Which pressure gives Co4Si3Ge (P2_1) the change in volume per atom we want

Take Co4Si3Ge (P2_1). Which pressure gives it a change in volume per atom of −2.97 %, to within 0.10 %? We'll find out by running r2SCAN in the unnamed plane-wave code. We can't pick any setting we like. We can run at 2.5, 5, 7.5 and 10 GPa, and only there.

Let's begin at 10 GPa. We get −3.89 %.

The first run used the extreme setting. Its value came out too low. That leaves one direction. We try 5 GPa and get −2.06 %.

Draw a straight line through the last two runs. It hits the target at about 7.5 GPa. The nearest setting we can use is 7.5 GPa. There we get −3.00 %.

That is close enough to −2.97 %. The search is done after three runs.